Biaxial strain in the (0001) plane as a route to a target density in Al2Cu3Ag3 (R-3m)

This search looks for the biaxial strain in the (0001) plane at which the density of Al2Cu3Ag3 (R-3m) equals 8.159 g/cm³, to within 0.020 g/cm³. All runs are done with MACE-MPA-0 in MACE. Only -3.6, -2.4, -1.2 and 0 % are possible as settings for the runs.

The first setting is 0 %, and it gives 7.937 g/cm³.

So far the result is too low. It is known that stretching a crystal usually lowers its density. This points to -1.2 % as the next setting, which gives 8.056 g/cm³.

A linear estimate from the last two runs points to about -2.2 %. The closest setting on offer is -2.4 %. It gives 8.165 g/cm³.

That meets the target within the tolerance, so the search finishes with three runs.